# AlSb (zinc blende): finding the strain along [110] under uniaxial stress that gives the wanted volume per atom

The question here is which strain along [110] under uniaxial stress brings the volume per atom of AlSb (zinc blende) to 29.444 Å³, within 0.020 Å³. I ran PET-MAD-S 1.6 in UPET to find it. The available runs cover -1.6, -0.8, 0, +0.8 and +1.6 % and nothing in between.

I start at 0 % and get 29.560 Å³. With the value too high, I used what is known from physics: stretching a crystal usually gives it more volume. That pointed me to -1.6 %, and the run gave 29.338 Å³.

From a straight line through the last two runs I expect the target near -0.84 %, so I go to -0.8 %, the closest available. The result is 29.451 Å³. This result meets the target within the tolerance, and three runs were enough.